A screen of films with (11-20) faces that contain tellurium for a chosen ionisation energy

Among 8 films with (11-20) faces that contain tellurium, we look for an ionisation energy of 5.11 eV, give or take 0.03 eV. The candidates are calculated one after another using PBEsol in PySCF.

Here is the band gap of each candidate, as found in earlier calculations.

```
candidate        crystal structure   film  band gap (eV)
InAuTe2(11-20)                P3m1  4.5 Å           1.41
SnPbTeS(11-20)                 R3m  6.5 Å           0.32
Sn5Te4Se(11-20)               R-3m  8.8 Å           0.42
Pb2TeSe(11-20)                R-3m  8.9 Å           0.82
GeSnTeS(11-20)                 R3m  4.2 Å           0.98
Ge2TeS(11-20)                  R3m  6.0 Å           0.50
Al2TeC(11-20)                  R3m  7.3 Å           0.71
Cd5Te4Se(11-20)                R3m  4.5 Å           2.11
```

Earlier results give us a hint for films with (11-20) faces that contain tellurium. Those whose band gap is larger mostly have an ionisation energy that is higher, so we pick candidates with that in mind.

1. We start with Al2TeC(11-20), whose ionisation energy comes out as 4.63 eV.
2. With the result below the target, the next choice is InAuTe2(11-20), which has a larger band gap of 1.41 eV. Its result is 4.99 eV.
3. That is too low, so the next candidate should have a larger band gap: Cd5Te4Se(11-20), with 2.11 eV. It gives 5.41 eV.

This search ends without a hit. The guiding rule, together with the three runs made, suggests a band gap somewhere from 1.41 eV to 2.11 eV, yet every candidate left to try sits outside that range. The nearest value came from InAuTe2(11-20), at 4.99 eV.